**Selecting from crystals that contain magnesium by volume per atom**

Among 10 crystals that contain magnesium, we look for one with a volume per atom of 12.424 Å³, within 0.600 Å³. Each candidate is calculated in turn, using WC in GPAW 26.7.0. We already have the mean atomic mass for all candidates. These values are listed here.

| candidate | mean atomic mass (u) |
|---|---|
| MgHgS2 (P6_3mc) | 72 |
| Mg3As2 (P-3m1) | 45 |
| Mg3ZnO4 (Pm-3m) | 25 |
| MgSi2 (R-3m) | 27 |
| MgZnCdSe3 (P3m1) | 73 |
| Mg3ZnO4 (P4/mmm) | 25 |
| LaMg (CsCl type) | 82 |
| LiMg (CsCl type) | 16 |
| MgGeN2 (P3m1) | 31 |
| MgCd2F6 (P-3m1) | 40 |

In earlier results for crystals that contain magnesium, candidates with a higher mean atomic mass have mostly had a larger volume per atom, which points the search in a useful direction.

We start with Mg3ZnO4 (P4/mmm), whose volume per atom comes out as 9.486 Å³.

The value is below the target, so we turn to a crystal with a higher mean atomic mass. For MgGeN2, at 31 u, the result is 12.031 Å³.

So this crystal is the answer, matching 12.424 Å³ closely enough.